Our task is to locate the pressure that brings the lattice parameter a of CoCuAu (P3m1) to 2.6833 Å, within 0.0020 Å, by means of PET-OMat-S calculations in UPET. The admissible settings for a run are 0, 2.5, 5, 7.5 and 10 GPa. No other values can be treated.

The first run, at 0 GPa, gives 2.7301 Å. Because pressure usually shortens the lattice parameters, a result that is too high tells us on which side of the current setting to look. The next run uses 2.5 GPa and yields 2.7164 Å. From a linear estimate based on the last two runs, the target should be reached at about 8.5 GPa. The run at 7.5 GPa, the nearest possible setting, gives 2.6927 Å. Drawing a straight line through the two most recent points, we expect the target at roughly 9.5 GPa. The closest setting we can use is 10 GPa. It gives 2.6821 Å. The result therefore meets the target within the tolerance. In total, four runs were needed.